To establish the strain along a shortest lattice vector under uniaxial stress that gives P (single layer) an ionisation energy of 4.905 eV, within 0.004 eV, a series of PBEsol calculations is run in GPAW. Calculations are available only at -0.8, 0, +0.8 and +1.6 %.

The search begins at 0 %, where the result is 4.932 eV.

The value is too high, and one run alone does not indicate the direction of change. A second run at +0.8 % is therefore made, giving 4.906 eV.

The result meets the target of 4.905 eV within the tolerance, so the search stops after two runs.